At which strain along [001] under uniaxial stress does ZnSnAsP (I2_12_12_1) reach a transverse strain of −0.231 %, within 0.050 %? Runs with PBEsol in VASP answer this. Runs are possible only at -1.5, -0.75, +0.75 and +1.5 %.

The first calculation, at −0.75 %, returns 0.256 %. As a crystal that is stretched in one direction usually shrinks across it, a value that is too high calls for a step toward +0.75 %. That run gives −0.250 %. The target is met within tolerance after two runs. No further runs.